**Searching crystals of space group Pmm2 for a wanted shear modulus**

The question here is which of 9 crystals of space group Pmm2 reaches a shear modulus of 67 GPa, give or take 1 GPa. We calculated the shear modulus one candidate at a time, using r2SCAN in GPAW. The table below lists the volume per atom of each candidate, taken from earlier calculations.

| candidate | volume per atom (Å³) |
|---|---|
| ZnCdTeSe | 28.446 |
| ZnHgTeSe | 28.747 |
| ZnCdHg2SeS3 | 24.921 |
| ZnHgSeS | 24.241 |
| AlGaSbAs | 25.885 |
| Cd2Hg2SeS3 | 26.653 |
| AlGaSbP | 24.552 |
| ZnCdSeS | 23.816 |
| Si11Ge | 20.423 |

Our choice was guided by earlier results for crystals of space group Pmm2, where those with a larger volume per atom mostly have a lower shear modulus.

The first candidate is AlGaSbP, and its shear modulus comes out as 42 GPa.

The value is below the target, so we picked ZnCdSeS, which has a smaller volume per atom (23.816 Å³). Its result is 23 GPa.

Against our rule of thumb, ZnCdSeS ends up further from the target. This shows that the volume per atom is not the only thing that counts, so we continued the search. We are below the target, so a crystal with a smaller volume per atom comes next. For Si11Ge, with 20.423 Å³, the value is 67 GPa.

This matches 67 GPa within the tolerance, so the search is over.